# Locating a crystal with a given longitudinal speed of sound among crystals of space group Fm-3m that contain calcium

Which of 9 crystals of space group Fm-3m that contain calcium has a longitudinal speed of sound of 3.03 km/s, to within 0.20 km/s? The longitudinal speed of sound is calculated for one candidate at a time, with MACE-MPA-0 in MACE. We already know the mean atomic mass of all the candidates. The values are listed below.

<table>
<tr><th>candidate</th><th>mean atomic mass (u)</th></tr>
<tr><td>CaLaAl2O6</td><td>32.9</td></tr>
<tr><td>SrCaZr2O6</td><td>40.6</td></tr>
<tr><td>SrCaHf2O6</td><td>58.1</td></tr>
<tr><td>SrCaTi2O6</td><td>31.9</td></tr>
<tr><td>BaCa3</td><td>64.4</td></tr>
<tr><td>Ca2HfGeO6</td><td>42.7</td></tr>
<tr><td>Ca2LiReO6</td><td>36.9</td></tr>
<tr><td>Sr7Ca</td><td>81.7</td></tr>
<tr><td>CaLaBi2O6</td><td>69.3</td></tr>
</table>

Among crystals of space group Fm-3m that contain calcium, a higher mean atomic mass has mostly gone with a lower longitudinal speed of sound in earlier results. This helps us decide which candidate to try.

Our first candidate, Ca2HfGeO6, gives 6.65 km/s. This is too high, so the next candidate should have a higher mean atomic mass: CaLaBi2O6, with 69.3 u. It gives 4.66 km/s. Too high. A higher mean atomic mass should help, so Sr7Ca is next, with a mean atomic mass of 81.7 u. It gives 2.98 km/s. The target of 3.03 km/s is met within the tolerance, so this is the crystal we wanted.